### Screening sheets that contain hafnium for a target energy above the bulk

This entry records a search among 11 sheets that contain hafnium for one with an energy above the bulk of 0.447 J/m², within 0.010 J/m². Candidates are calculated one after another with MACE-MPA-0+D3(BJ), using MACE.

The mean nearest-neighbour distance of each candidate, known from earlier calculations, is listed below.

```
candidate,form,mean nearest-neighbour distance (Å)
ZrHf2TiBr4N4,single layer,2.28
HfSeS,5 layers,2.58
ZrHf4S10,2 layers,2.54
ZrHf2Ti2S10,2 layers,2.46
ZrHf2TiS8,2 layers,2.49
Hf2Se3S,3 layers,2.60
ZrHfS4,2 layers,2.54
Hf3Se5S,2 layers,2.60
HfTe5,single layer,2.89
Hf4Se5S3,2 layers,2.58
HfCdCl6,2 layers,2.49
```

The choice is guided by earlier results for sheets that contain hafnium: in these, the energy above the bulk is mostly higher where the mean nearest-neighbour distance is larger.

The first candidate is Hf3Se5S, with an energy above the bulk of 0.474 J/m². This is too high, so a crystal with a smaller mean nearest-neighbour distance is tried next: HfSeS, whose mean nearest-neighbour distance is 2.58 Å. It gives 0.442 J/m². This is the crystal being sought, so the search ends here.